I ask at which share of Si replaced by Ge the lattice parameter c of Si (C2/m) reaches 6.5618 Å, within 0.0100 Å, and answer this with MACE-MPA-0 calculations in MACE. Calculations were feasible at 0, 37.5, 62.5, 75 and 100 % and at no other setting.

A first calculation at 75 % results in 6.5972 Å. The value lies above the target. With only one point I cannot tell the direction, so I try 62.5 % next and obtain 6.5644 Å. This is close enough to 6.5618 Å to meet the tolerance, and I stopped there.